We have 11 crystals of space group P2/m that contain oxygen and want the one whose maximum zone-centre phonon frequency without LO shift is 503.8 cm⁻¹, within 9.0 cm⁻¹. Each candidate gets its own SevenNet-0 calculation in SevenNet, one after another.

From earlier calculations we already know the bulk modulus of each candidate, which is listed here:

| candidate | bulk modulus (GPa) |
|---|---|
| Li2CoGeO4 | 110.0 |
| AlGaCu2O4 | 163.1 |
| Li2VGaO4 | 106.3 |
| WGe2SnO8 | 204.7 |
| TiIr3O8 | 241.4 |
| Mg3CdO4 | 146.7 |
| ZrGe2SnO8 | 196.2 |
| TaNb3O8 | 198.2 |
| Ca3ZnCu2O6 | 114.1 |
| ZrNb3O8 | 203.3 |
| Li2VInO4 | 98.9 |

Among earlier results for crystals of space group P2/m that contain oxygen, those with a higher bulk modulus mostly have a higher maximum zone-centre phonon frequency without LO shift, so that is what guides the choice here.

Beginning with AlGaCu2O4, we get a maximum zone-centre phonon frequency without LO shift of 683.5 cm⁻¹.

The result is too high, so a crystal with a lower bulk modulus comes next: Li2VInO4, with a bulk modulus of 98.9 GPa. It gives 507.2 cm⁻¹.

With that result, close to 503.8 cm⁻¹, this crystal is the one the search was looking for.